The pressure is sought at which the lattice parameter a of YAlInN3 (Imm2) comes to 3.1532 Å, to within 0.0030 Å. Runs use r2SCAN with VASP 6.6.1. The answer is limited to the computed settings, which are 0, 4, 8 and 16 GPa.

At 0 GPa, the starting point, the result is 3.1894 Å. The last result is too high. As pressure usually shortens the lattice parameters, the next candidate is 4 GPa, whose run gives 3.1703 Å. Drawing a straight line through the last two runs puts the target near 7.6 GPa. The closest available setting is 8 GPa, which gives 3.1526 Å. This meets the target: at 8 GPa the result is 3.1526 Å, after three runs.